**A band gap target and a screen of crystals that contain tellurium**

To find a crystal among 14 crystals that contain tellurium with a band gap of 0.62 eV (within 0.05 eV), I calculated candidates one at a time using optB88-vdW in SIESTA. For the structures themselves, a prior relaxation with r2SCAN was used. The mean atomic mass is already known for every candidate, as listed below.

| candidate | mean atomic mass (u) |
|---|---|
| Mg2Cd2HgTeSe4 (C2) | 91.75 |
| Ge2Sb2Te5 (Cm) | 114.09 |
| Cs2Te3 (Cmc2_1) | 129.72 |
| Cd2TeS (Cm) | 96.12 |
| MgSnPb2Te4 (P2/m) | 133.48 |
| HgSnPb2Te4 (P2/m) | 155.51 |
| Hg3TeSeS (Imm2) | 140.07 |
| ZnCdTe2 (Cm) | 108.25 |
| Zn3HgTe2Se2 (Pmm2) | 101.23 |
| Ga2TeSeS (Cc) | 75.62 |
| Cd3TeSeS (Imm2) | 95.98 |
| ZnCd5Te6 (P3m1) | 116.09 |
| Zn3TeSeS (Imm2) | 72.46 |
| Ag4TeSe5 (I4/m) | 95.39 |

Among crystals that contain tellurium, a higher mean atomic mass mostly goes with a smaller band gap, at least in earlier results. That is a useful guide here.

A first run on Ga2TeSeS yields 1.93 eV.

That is too high, so a crystal with a higher mean atomic mass comes next: Cs2Te3, whose mean atomic mass is 129.72 u. It gives 0.53 eV.

That is too low, so a crystal with a lower mean atomic mass comes next: ZnCd5Te6, whose mean atomic mass is 116.09 u. It gives 0.61 eV.

It falls within the tolerance, so the crystal has been found.